This section follows a search for the strain along [0001] under uniaxial stress at which the minimum direct gap of Li8HfO6 (R-3) equals 5.243 eV within 0.010 eV, using LDA in GPAW 26.7.0. The crystal structures used here had been relaxed beforehand with PBE. Runs exist for 0, +1, +2 and +3 % and for no other settings, so the question has to be answered on this grid.

We start at 0 % and obtain 5.474 eV.

Since the first run, made at the end of the range, gave a value that was too high, every setting that could lower it lies on the same side. We take +2 % next and find 5.350 eV.

A linear estimate based on the last two runs places the target at roughly +3.7 %. At +3 %, the closest setting we can use, the result is 5.247 eV.

This agrees with the target within the tolerance, which concludes the search.